**Search of crystals that contain aluminium for a set value of density of states near the Fermi level**

This section records a search among 9 crystals that contain aluminium for one with a density of states near the Fermi level of 0.343 states/eV per atom, with a tolerance of 0.006 states/eV per atom. Candidates are calculated one after another with r2SCAN+D4 using VASP. The geometries were taken from an earlier relaxation with PBEsol. The table below gives the known mean atomic mass of each candidate.

```
candidate  structure  mean atomic mass (u)
Al4Ag          P-6m2                 43.16
Al5Ag3          Amm2                 57.31
AlInSbAs         R3m                 84.62
ZnAl2      CdI2 type                 39.78
AlGaAsN         P3m1                 46.41
Al2Cu         I4/mcm                 39.17
Al5CuAg4       P-6m2                 62.99
SrAl4         I4/mmm                 39.11
LuAl3       P6_3/mmc                 63.98
```

In earlier results for crystals that contain aluminium, a higher density of states near the Fermi level was mostly found where the mean atomic mass was higher. This relation, limited to crystals that contain aluminium, is used to select candidates.

First, ZnAl2 is calculated, giving a density of states near the Fermi level of 0.324 states/eV per atom. That falls short, so the next candidate is Al4Ag, with a higher mean atomic mass of 43.16 u. The calculation gives 0.346 states/eV per atom. Being within the tolerance, this crystal satisfies the search, and no further candidates are examined.